At what pressure is the volume per atom of MgZnO2 (R3m) 11.236 Å³, to within 0.030 Å³? We find out with PET-MAD-S 1.6+D3(BJ) calculations in UPET 0.3.1. Runs are possible only at 0, 2, 4, 6 and 8 GPa.

At 0 GPa, the first result is 11.698 Å³. The current result is too high. It is known that pressure lowers the volume per atom. This points to 4 GPa, which gives 11.380 Å³.

The linear estimate from the last two runs is about 5.8 GPa. We run at 6 GPa, the closest available setting, and get 11.236 Å³. This meets the target of 11.236 Å³ within the tolerance, and the search stops.

The following table gives every run, in the order it was made.

```
pressure (GPa)  volume per atom (Å³)
0                             11.698
4                             11.380
6                             11.236
```